Calculations with r2SCAN in VASP are used to find the biaxial strain in the (001) plane at which the density of Sn6Te2Se3S (C2/m) equals 5.93 g/cm³ to within 0.02 g/cm³. The search is confined to -2.4, -1.2, 0, +1.2 and +2.4 %, since runs are possible at these settings only.

A first run at 0 % gives a value of 6.01 g/cm³. The result so far is too high, and stretching a crystal usually lowers its density. On that basis the search continues with +2.4 %, which returns 5.85 g/cm³. By a linear estimate the target lies at about +1.2 %. The nearest setting, +1.2 %, is run next and gives 5.92 g/cm³. The search ends here, since the result is close enough to the target. Total: three runs.